### Finding a target effective hole mass among crystals that contain tungsten

Which of 11 crystals that contain tungsten has an effective hole mass of 0.8 mₑ, within 0.1 mₑ? We calculate the effective hole mass for one candidate at a time with PBE in CP2K. A relaxation with PBEsol precedes these calculations and supplies the crystal structures. Earlier calculations give the minimum direct gap of each candidate, as listed below.

\begin{tabular}{lr}
\hline
candidate & minimum direct gap (eV) \\
\hline
HfWH2O6 (R-3) & 2.68 \\
BaSrWMoO8 (I-4) & 4.12 \\
Mg2CrWO8 (Amm2) & 2.65 \\
WSn2O5 (C2/m) & 2.63 \\
WSO6 (P42\_12) & 0.58 \\
TiWH2O6 (R3) & 2.50 \\
Mg3Zn3W2N8 (Pm) & 3.23 \\
Na2WSnO6 (R-3) & 3.00 \\
WTeO6 (P2\_1) & 1.46 \\
SrWSe4 (I4\_1/a) & 0.68 \\
MgZnW2O8 (P2) & 3.18 \\
\hline
\end{tabular}

The search draws on earlier results for crystals that contain tungsten, which show that a larger minimum direct gap mostly comes with a larger effective hole mass.

The search begins with WTeO6. Its effective hole mass comes out at 1.5 mₑ. Since the value is too high, the next choice is WSO6, with a smaller minimum direct gap of 0.58 eV. The calculation returns 0.8 mₑ. The search therefore ends with this crystal as the one sought.